Using r2SCAN in the unnamed code, we determine the strain along [010] under uniaxial stress at which Al7GaP8 (Pm) attains a volume per atom of 20.631 Å³, to within 0.020 Å³. We compute this quantity only at -2, -1, 0, +1 and +2 %.

The search begins at 0 %, which yields 20.532 Å³.

So far the value is too low. The known trend that stretching a crystal usually gives it more volume points toward +1 %, and the run there produces 20.637 Å³.

With this value inside the tolerance around the target of 20.631 Å³, the search concludes.